Screening of titanium vacancies for a target defect formation energy

From a set of 9 titanium vacancies, a crystal with a defect formation energy of 2.521 eV, within 0.100 eV, is to be found by successive PBE calculations with the unnamed code. The following table lists the candidates together with their outward shift of the neighbours, taken from earlier calculations.

| candidate | crystal structure | defect | mean outward shift of neighbours (Å) |
|---|---|---|---|
| NaSr2LaTi4O12 | P-42m | Ti vacancy, cell of 39 atoms | 0.10 |
| TiSi2 | Fddd | Ti vacancy, +2.4% biaxial strain in the (001) plane, cell of 35 atoms | -0.04 |
| LuTiSi | P4/nmm | Ti vacancy, cell of 23 atoms | -0.03 |
| Ti3Al2W3C4 | P-3m1 | Ti vacancy (6-fold site), cell of 47 atoms | 0.02 |
| Ti5TlSe8 | C2/m | Ti vacancy (site 2 of 3), cell of 27 atoms | -0.04 |
| ZrTi2N3 | I4/mmm | Ti vacancy, cell of 29 atoms | 0.09 |
| Hf2TiNb3N6 | P3m1 | Ti vacancy, cell of 47 atoms | 0.08 |
| Ti3Ta3Cu2Ru4 | P-3m1 | Ti vacancy (8-fold site), cell of 35 atoms | 0.02 |
| ZrTi7N4 | Amm2 | Ti vacancy (site 2 of 4), cell of 23 atoms | 0.04 |

For titanium vacancies, it is known from earlier results that the defect formation energy is mostly higher where the outward shift of the neighbours is larger. This relation is applied when candidates are chosen.

The Ti vacancy in Ti3Al2W3C4 is calculated first and gives 5.619 eV. Since this result is too high, a crystal with a smaller outward shift of the neighbours is selected next: the Ti vacancy in LuTiSi, with -0.03 Å, which gives 2.582 eV. This crystal is therefore the one sought, and the search was ended after two runs.